The ionisation energy of 12 films with (010) faces is calculated one candidate at a time, with PBEsol in GPAW, until one comes within 0.060 eV of 4.549 eV.

For each candidate, the band gap has been determined in earlier calculations:

| candidate | crystal structure | film | band gap (eV) |
|---|---|---|---|
| Ga3SbAs2(010) | Imm2 | 12.4 Å | 0.516 |
| Al2In3SbP4(010) | Cm | 8.2 Å | 1.202 |
| ZnCdSe2(010) | Cm | 4.1 Å | 2.382 |
| Ge3TeSeS(010) | Cm | 7.9 Å | 0.722 |
| ZnSb(010) | Pbca | 3.8 Å | 0.925 |
| Li2LuBiS4(010) | C2/m | 5.8 Å | 0.565 |
| Ga5Sb4As(010) | Cm | 8.5 Å | 0.642 |
| ZnCd2Hg2S5(010) | Cm | 6.1 Å | 1.439 |
| AlIn2As3(010) | Imm2 | 18.9 Å | 0.744 |
| Ag2SO4(010) | Fddd | 8.5 Å | 1.265 |
| YTlBr4(010) | Cmmm | 20.9 Å | 2.793 |
| CsGaSe3(010) | P2_1/c | 19.2 Å | 1.754 |

For films with (010) faces, a larger band gap has in earlier results usually been accompanied by a higher ionisation energy. The next candidate was selected accordingly. For the first candidate, Ag2SO4(010), the ionisation energy comes out as 6.126 eV. The result lies above the target, so Ga3SbAs2(010), whose band gap is smaller at 0.516 eV, is calculated next. It yields 4.575 eV. This crystal is therefore the one sought.